Finding the share of As replaced by Bi that gives NiAsP (Pca2_1) a chosen volume per atom

The task here is to find the share of As replaced by Bi that brings the volume per atom of NiAsP (Pca2_1) to 17.691 Å³, with a tolerance of 0.200 Å³. The answer comes from calculations with PET-OMat-S using UPET. Calculations are available only at the following settings: 0, 25, 50, 75 and 100 %.

Our starting point is 100 %, which gives 18.523 Å³. Since the first run already sat at one end of the range of settings and its value was too high, the remaining candidates all lie on one side of it. Of these, 50 % comes next, and it gives 16.633 Å³.

From a straight line through the two most recent results, the target lies at about 78 %. So the next run is at 75 %, the nearest available setting. It gives 17.584 Å³. The search therefore ends after three runs, since the result is within the tolerance.